The question addressed here is which of 11 crystals of two elements reaches a band gap of 3.60 eV, allowing a deviation of 0.20 eV. Candidates were calculated singly with GLLB-SC in GPAW. Structural relaxation was carried out beforehand with r2SCAN+rVV10, and the resulting structures were used without further change. The following table gives the previously known mean atomic mass for every candidate.

```
candidate  structure  mean atomic mass (u)
PbS        rock salt                119.63
B2O3            R-3c                 13.92
PbO           P4/nmm                111.60
PbTe            Cmcm                167.40
MoO3          P2_1/m                 35.99
GeH            P-3m1                 36.82
BN          P6_3/mmc                 12.41
HC             P-3m1                  6.51
ZrI2          Pmn2_1                115.01
PbI2       CdI2 type                153.67
B2Se3           R-3c                 51.71
```

Earlier results for crystals of two elements show that those with a higher mean atomic mass mostly have a smaller band gap. This tendency guides the choice of the next candidate.

The first candidate is BN, whose band gap comes out as 6.37 eV. As the result exceeds the target, the search moves to a higher mean atomic mass. The next candidate, B2Se3 (51.71 u), yields 1.90 eV. Linear estimate from the last two points: target at a mean atomic mass of about 36.76 u. Closest remaining candidate: GeH, at 36.82 u. Result: 1.54 eV. Against the rule of thumb, GeH takes the result further from the target. This indicates that the mean atomic mass does not account for everything, and the search is continued. As the result falls short of the target, the search moves to a lower mean atomic mass. The next candidate, B2O3 (13.92 u), yields 8.80 eV. The last two results define a straight line. It reaches the target at a mean atomic mass of about 30.32 u. Among those left, MoO3 is closest, at 35.99 u, and gives 3.70 eV. This crystal meets the target within the tolerance and is the one sought.